Using r2SCAN in the unnamed code, we go through 10 crystals of three elements one by one, looking for a Debye temperature of 430.5 K within 10.0 K. For each candidate, the mean nearest-neighbour distance from earlier calculations is as follows.

```
candidate,structure,mean nearest-neighbour distance (Å)
MgCdS2,P-4m2,2.476
Ga2In5As7,R3m,2.560
Li2ZrF6,P-31m,2.007
Li2HfF6,P-31m,2.006
Ga2In5N7,R3m,2.063
In2SbAs,Pmm2,2.707
CdBiO3,R3,2.174
Ge3Sn3N8,Imm2,1.993
CeSnO4,R-3m,2.229
Ga2In5Sb7,R3m,2.760
```

Earlier results for crystals of three elements show that those with a larger mean nearest-neighbour distance mostly have a lower Debye temperature, which helps choose where to look next.

First up is Ga2In5Sb7, with a Debye temperature of 211.5 K. Too low a value calls for a smaller mean nearest-neighbour distance. The candidate CeSnO4, with 2.229 Å, is calculated next and gives 428.6 K. So this is the one, and no further candidates need checking.